Task: find the pressure at which the lattice parameter a of ZrWMo2N4 (P2/m) reaches 4.960 Å, within 0.001 Å. Calculations use PBEsol in VASP. Runs are possible at 0, 1.5, 3 and 4.5 GPa only.

At 0 GPa, the first calculation gives 4.975 Å. It is known that pressure usually shortens the lattice parameters. The value is too high, so 1.5 GPa is the next setting. It gives 4.968 Å.

By a straight line through the last two results, the target lies at about 3.2 GPa. Closest setting: 3 GPa. It gives 4.960 Å. This is within the tolerance. The search ends after three runs.